# Determination of the biaxial strain in the (0001) plane that yields a target density in Hg6TeSe3S2 (P3m1)

For Hg6TeSe3S2 (P3m1), the biaxial strain in the (0001) plane is sought that yields a density of 7.787 g/cm³, with a tolerance of 0.020 g/cm³. Answers are obtained from r2SCAN calculations carried out with the unnamed plane-wave code. Calculations could be carried out only at -2, -1, 0, +1 and +2 %.

We begin at 0 %, which gives 7.705 g/cm³. The value obtained so far is too low. Since stretching a crystal usually lowers its density, the next run used −2 %, which gave 7.881 g/cm³. A straight line through the last two runs reaches the target at approximately −0.9 %. The nearest available setting, −1 %, gives 7.792 g/cm³. The target is thus met at −1 %, where the value is 7.792 g/cm³. In total, three runs were needed.